The goal is a minimum direct gap of 5.7 eV, within 0.2 eV. We test 15 crystals of three elements one by one, using LAK in VASP 6.6.1. All geometries had been optimized with PBEsol before this work.

We already know the mean atomic mass of all candidates. The table shows it.

```
candidate,structure,mean atomic mass (u)
GaInN2,P3m1,53
TaAlO4,Cmmm,45
Zr3HfO8,P-4m2,48
Ba2SnO4,I4/mmm,65
ScPO4,I4_1/amd,23
LiSe2C,P2_1/c,44
HfSiO4,P-4m2,45
Cd5HgTe6,P3m1,127
Mg2AsCl,R3m,40
Ca2TeO5,C2/c,36
YAlO3,Imma,33
Pb7Se3S4,R-3m,130
SrCd2As2,P-3m1,92
Sc2AlN3,P-3m1,26
CuAgCl2,R-3m,61
```

Earlier results for crystals of three elements show that a higher mean atomic mass mostly goes with a smaller minimum direct gap. This guides the choice.

A first calculation, for YAlO3, gives 5.1 eV.

Since the value is too low, we try ScPO4. Its mean atomic mass of 23 u is lower. The result is 5.7 eV.

It meets the target within the tolerance. The search ends after two runs.